Among 9 crystals of four elements, we looked for an effective electron mass of 0.292 mₑ, within 0.020 mₑ. The effective electron mass was computed with optB88-vdW in SIESTA for one candidate at a time. Before these calculations, the structures were relaxed with PBE. Earlier calculations provide the band gap for all candidates. The table lists them.

| candidate | band gap (eV) |
|---|---|
| LiPb2IO6 (Fm-3m) | 2.0 |
| NaLiTa2O6 (R3) | 3.3 |
| KPb2IO6 (Fm-3m) | 2.2 |
| Zr2SiGeO8 (Cmmm) | 1.1 |
| RbPb2IO6 (Fm-3m) | 1.9 |
| ScTaPb2O6 (Fm-3m) | 2.6 |
| AlGa2In3P6 (Pm) | 1.0 |
| NaPb2IO6 (Fm-3m) | 2.4 |
| YScGa2N4 (R3m) | 0.7 |

The choice of candidates followed a trend from earlier results for crystals of four elements. In these, the band gap and the effective electron mass mostly rise together.

1. For RbPb2IO6, the first candidate, the effective electron mass is 0.388 mₑ.
2. The result exceeds the target. Zr2SiGeO8, with its smaller band gap of 1.1 eV, gives 0.421 mₑ.
3. Zr2SiGeO8 does not follow the rule of thumb, since its result lies further from the target. The band gap is not the only factor. To lower the result, we chose YScGa2N4, whose band gap is smaller (0.7 eV). This gives 0.310 mₑ.

This is the crystal that was sought.